At which share of As replaced by P does the band gap of GaAs (zinc blende) reach 2.25 eV, within 0.05 eV? I answer this with HSE06@PBE calculations in GPAW 26.7.0. All calculations start from structures relaxed with PBEsol. Runs are available at 0, 25, 50, 75 and 100 % and at no other settings.

My first run is at 75 %. It gives 1.91 eV.

Too low so far. I probe 50 % to see which way the value moves, and obtain 1.84 eV.

The value moved away from the target, so I go the other way, to 100 %. It gives 2.22 eV.

This result lies within the tolerance of the target, and I stop after three runs.

For reference, I give the full list of runs in the order in which they were carried out.

```
share replaced (%)  band gap (eV)
75                           1.91
50                           1.84
100                          2.22
```